At which strain along [100] under uniaxial stress does the density of Al2CuAg (P4mm) come to 5.943 g/cm³, within 0.004 g/cm³? We run EAM calculations in LAMMPS to find out. We restrict the search to -3, -1.5, 0, +1.5 and +3 %, since the setup allows runs at these settings only.

We begin with a run at +1.5 %, which gives 5.962 g/cm³.

The result so far is too high. Since stretching a crystal usually lowers its density, the search moves to +3 %, which gives 5.941 g/cm³.

That meets the tolerance, and the search for 5.943 g/cm³ ends here.

An interpolation between the runs puts the exact value of 5.943 g/cm³ at about +2.86 %.